The question was which pressure gave TaNbCN (Cm) a mean nearest-neighbour distance of 2.2289 Å, within 0.0006 Å. It was answered with calculations using PBE in VASP 6.6.1. Calculations could be carried out only at 0, 1.5, 3, 4.5 and 6 GPa.

Starting at 0 GPa, the calculated value was 2.2322 Å. At this point the result was too high. It is known that pressure usually brings the atoms closer together. The search therefore moved to 1.5 GPa, which gave 2.2289 Å. The result lay close enough to the target of 2.2289 Å, so the search stopped here.